At which biaxial strain in the (0001) plane does the density of Zn8Se3S5 (P3m1) reach 4.670 g/cm³, within 0.010 g/cm³? This is determined here through r2SCAN calculations in VASP. Calculations are available only at the following settings: -2, -1, 0, +1 and +2 %.

At 0 %, the initial calculation yields 4.611 g/cm³.

At this stage the result is too low. It is known that stretching a crystal usually lowers its density. The search therefore moves to -1 %, where the value is 4.676 g/cm³. With this result inside the tolerance, the search stops.